This search uses AM05 in SIESTA 5.4.2 to calculate the maximum atomic spin moment of 13 crystals of space group P4/mmm, one at a time, until one comes to 3.25 μB within 0.10 μB. Before these calculations, the crystal structures were relaxed with PBEsol. The table below shows each candidate's density of states near the Fermi level, as found in earlier calculations.

| candidate | DOS within 0.2 eV of the Fermi level (states/eV per atom) |
|---|---|
| Co5Ni2Pt3 | 1.321 |
| V2AlFe3 | 0.852 |
| Mn2Ni5Pt | 1.179 |
| Co5Pd | 1.135 |
| KScCo2O6 | 0.580 |
| Ba2ZrRuO6 | 0.486 |
| La2ZrCoO6 | 0.173 |
| Fe3Co4Pt | 0.758 |
| Fe5Ni2Pt3 | 0.744 |
| Co2Ni5Pt | 1.456 |
| Al2CoRh | 0.417 |
| La2HfCoO6 | 0.173 |
| Mn5Ni2Pt3 | 0.654 |

Earlier results for crystals of space group P4/mmm show that those with a higher density of states near the Fermi level mostly have a larger maximum atomic spin moment, which helps guide the choice.

Candidate one is La2HfCoO6, and it gives 0.38 μB. Below target. Next is Mn2Ni5Pt, chosen for its higher density of states near the Fermi level (1.179 states/eV per atom), and it gives 3.25 μB. This is the crystal we were looking for, found after two runs.